Problem: find the share of P replaced by N for which the mean nearest-neighbour distance of LiZnP (half-Heusler) is 2.138 Å, within 0.020 Å. Method: calculations with PBEsol, carried out in Quantum ESPRESSO 7.5. The available settings are 0, 25, 50, 75 and 100 %, and no other values can be run.

The first run, at 100 %, gives 2.100 Å.

Next comes 75 %, which gives 2.177 Å. It is chosen because the first run, made at the extreme setting, gave a value that was too low, so only settings on the opposite side are left to try. The settings 75 % and 100 % are neighbours, and the target of 2.138 Å lies between their results, but neither result is within the tolerance. The closer of the two is 100 %, with 2.100 Å. A straight line between the two results reaches the target at about 88 %.